Among 12 crystals of space group Fmm2 that contain boron, one with a density of 8.37 g/cm³, within 0.10 g/cm³, was searched for by calculating candidates one by one with PBEsol in VASP 6.6.1.

Each candidate's mean atomic mass, known in advance, appears in the table below.

| candidate | mean atomic mass (u) |
|---|---|
| Fe3PtB2 | 64 |
| MnFe3B2 | 41 |
| Co2NiPtB2 | 66 |
| La3Fe4Ru4B6 | 65 |
| CoNi3B2 | 43 |
| FeCoNi2B2 | 42 |
| Fe3NiB2 | 41 |
| FeCo2NiB2 | 42 |
| FeCoPd2B2 | 58 |
| La3Fe4Os4B6 | 86 |
| La3Fe4Ir4B6 | 87 |
| Al2B2Sb3P | 59 |

In earlier results for crystals of space group Fmm2 that contain boron, those with a higher mean atomic mass were mostly found to have a higher density, and the candidates were selected accordingly.

1. We began with FeCoPd2B2, whose density comes out as 9.44 g/cm³.
2. Next, CoNi3B2 was chosen for its lower mean atomic mass of 43 u, since the previous value was too high. It yields 8.41 g/cm³.

Since its value matches the target of 8.37 g/cm³ within the tolerance, this crystal is the one that was looked for.